# Search for a target ionisation energy among films that contain aluminium

This section identifies which of 12 films that contain aluminium has an ionisation energy of 6.9 eV, within 0.1 eV. The ionisation energy is calculated for one candidate at a time with revPBE+D3(BJ) in CP2K. The calculations start from structures that had already been relaxed with PBEsol.

From earlier calculations, the candidates have the following values of band gap.

```
candidate         crystal structure    film  band gap (eV)
Al5SbAs4(11-20)                 R3m   4.1 Å          1.847
AlIn2BN4(100)                   I-4  11.4 Å          0.372
AlIn2Cu3O6(100)                C2/m  14.1 Å          0.203
Al2O3(100)                     C2/m  17.2 Å          4.476
AlGaSbP(11-20)                  R3m   8.2 Å          0.981
AlGaBP3(010)                   Imm2   3.6 Å          1.324
AlIn4Sb2P3(010)                  Cm   4.3 Å          1.587
AlP(110)                zinc blende   7.7 Å          1.444
Al2Ga2InAs5(100)              I-4m2   8.1 Å          1.013
AlCuTe2(11-20)                 P3m1   6.4 Å          0.234
GaAlP2(010)                  Pmc2_1  13.3 Å          1.724
La2AlGaO6(100)                 I4/m   8.1 Å          3.323
```

For films that contain aluminium, previous results show a higher ionisation energy in most cases where the band gap is larger. This relation directs the search. The search begins with Al2Ga2InAs5(100), whose ionisation energy comes out as 4.8 eV. This is too low, so a crystal with a larger band gap is taken next: Al2O3(100), whose band gap is 4.476 eV. It gives 6.9 eV. The target of 6.9 eV is reached by Al2O3(100), with 6.9 eV, after two runs.